**Finding the biaxial strain in the (001) plane at which Sc5InN6 (Cmmm) reaches a target density**

At what biaxial strain in the (001) plane does Sc5InN6 (Cmmm) reach a density of 5.30 g/cm³, within 0.01 g/cm³? Calculations with PBEsol in Quantum ESPRESSO can answer that, as follows. Runs can be set up at -3, -2, -1 and 0 %, but not at any setting other than these.

A first run at −3 % comes out at 5.37 g/cm³. The value so far is too high. Since stretching a crystal usually lowers its density, the next setting to try is −2 %, which gives 5.30 g/cm³. That falls within the tolerance around the target, which ends the search.